This section identifies which of 8 crystals that contain yttrium reaches an effective electron mass of 0.34 mₑ to within 0.03 mₑ. Each candidate is calculated in turn with AM05 in SIESTA. Prior to these calculations, the structures were relaxed with PBEsol. Earlier calculations provide the minimum direct gap of each candidate, listed as follows.

```json
[
  {"candidate": "YScAl2N4", "structure": "Pmmm", "minimum direct gap (eV)": 0.591},
  {"candidate": "YSc3InN5", "structure": "R3m", "minimum direct gap (eV)": 1.208},
  {"candidate": "Y5GaN6", "structure": "P-6m2", "minimum direct gap (eV)": 1.010},
  {"candidate": "KYHf2O6", "structure": "I-42m", "minimum direct gap (eV)": 4.139},
  {"candidate": "KYTi2O6", "structure": "I-42m", "minimum direct gap (eV)": 2.080},
  {"candidate": "Y2GaN3", "structure": "P3m1", "minimum direct gap (eV)": 1.601},
  {"candidate": "YAlO3", "structure": "cubic perovskite", "minimum direct gap (eV)": 3.432},
  {"candidate": "LaYO3", "structure": "P-3m1", "minimum direct gap (eV)": 3.936}
]
```

Earlier results for crystals that contain yttrium link a larger minimum direct gap to a larger effective electron mass in most cases, and the candidates are chosen accordingly.

KYTi2O6 is calculated first and gives an effective electron mass of 1.12 mₑ. The value is too high. We therefore turn to YScAl2N4, whose minimum direct gap is smaller at 0.591 eV, and obtain 0.21 mₑ. A straight line through the last two results puts the target at a minimum direct gap of about 0.804 eV. Of the remaining candidates, Y5GaN6 comes nearest (1.010 eV), and it gives 0.36 mₑ. With a result matching 0.34 mₑ, this crystal is the one sought, identified after three runs.